Determination of the strain along [111] under uniaxial stress at which Ba2BiSbO6 (Fm-3m) attains a prescribed volume per atom

For Ba2BiSbO6 (Fm-3m), the strain along [111] under uniaxial stress is sought at which the volume per atom amounts to 16.259 Å³, with a tolerance of 0.010 Å³. Calculations with PBE in VASP serve to find it. The settings open to calculation are restricted to -2, -1, 0, +1 and +2 %.

A value of 16.314 Å³ results from the first run, at 0 %. Because the current result is too high and stretching a crystal usually gives it more volume, the search proceeds to -2 %. The value found there is 16.198 Å³. A linear estimate from the last two runs places the target at about -0.9 %. The run is therefore made at -1 %, the nearest available setting, and yields 16.257 Å³. The target of 16.259 Å³ is reached at -1 %, where 16.257 Å³ is found, and the search is concluded after three runs.